Screening films with (10-10) faces for a chosen electron affinity

This section records a search among 8 films with (10-10) faces for one with an electron affinity of 3.5 eV, within 0.1 eV. Each candidate was calculated in turn with PBE0@PBE in GPAW 26.7.0. The structures used here were relaxed beforehand with r2SCAN.

I start from the band gaps obtained in earlier calculations, which the table below gives for each candidate.

\begin{tabular}{lrrr}
\hline
candidate & crystal structure & film & band gap (eV) \\
\hline
CsCdBr3(10-10) & P6\_3/mmc & 13.2 Å & 4.9 \\
Mg3Zn2CdTe6(10-10) & P31m & 20.1 Å & 3.1 \\
SiC(10-10) & P6\_3mc & 10.7 Å, H-capped & 4.2 \\
Mg4PBr5(10-10) & P-62m & 6.8 Å & 4.2 \\
AlN(10-10) & P6\_3/mmc & 14.3 Å & 3.8 \\
CsCaBr3(10-10) & P6\_3/mmc & 20.0 Å & 6.5 \\
CdTe(10-10) & wurtzite & 11.9 Å & 2.6 \\
ZrSiC2(10-10) & P6\_3mc & 14.2 Å & 1.3 \\
\hline
\end{tabular}

I relied on a trend seen in earlier results for films with (10-10) faces: where the band gap is larger, the electron affinity mostly falls.

For the first candidate, Mg3Zn2CdTe6(10-10), the electron affinity is 3.2 eV. Since the result is too low, the next candidate has a smaller band gap. I chose CdTe(10-10) (2.6 eV), which gives 3.5 eV. So this is the crystal that the search was meant to find, reached after two runs.